Calculations with r2SCAN in VASP 6.6.1 are used to find the biaxial strain in the (001) plane at which the strain normal to the plane of Mg3BN3 (P4/mmm) equals 0.80 % to within 0.07 %. Only the settings -2, -1, +1 and +2 % were available for the runs.

First, −1 % is tried, giving 0.38 %. It is known that a crystal that is stretched in a plane usually gets thinner across it. With the present value too low, the next run therefore uses −2 %, which yields 0.75 %. The tolerance is satisfied at this point, which concludes the search.